# Finding the share of In replaced by Al that gives In4As3P (Pmm2) a chosen bulk modulus

For In4As3P (Pmm2), we look for the share of In replaced by Al that gives a bulk modulus of 55.30 GPa within 1.00 GPa. The bulk modulus is calculated with PBE, using VASP 6.6.1. For this question, the set of allowed settings is fixed: 0, 25, 50, 75 and 100 %.

At 0 %, the first run gives 50.94 GPa. The result of the first run, made at the edge of the range of settings, was below the target. This leaves settings on one side only. Of these, 25 % is run next, with the result 55.64 GPa. This lies within the tolerance around the target, and the search is complete after two runs. Exactly 55.30 GPa would lie at about 23.2 %, by interpolation between the runs.